In this example, the question is at which biaxial strain in the (001) plane the strain normal to the plane of Ga2AsCl (Pmn2_1) reaches 1.314 %, within 0.200 %. To answer it, we run calculations with PET-MAD-S 1.6 in UPET 0.3.1. You cannot pick any value you like here. Runs are possible at -2, -1, +1 and +2 %, and at no other settings.

Our first try is at −1 %, and it gives 0.843 %. So far the value is too low. Since a crystal that is stretched in a plane usually gets thinner across it, the next setting should lie on the side this points to, so we try −2 %. It gives 1.766 %. At the end we have to accept that no setting fits. The target, 1.314 %, falls between the results for the neighbouring settings −2 % and −1 %, and neither is within the tolerance. Closest is −2 %, at 1.766 %. If we join the two results with a straight line, it crosses the target at about −1.5 %.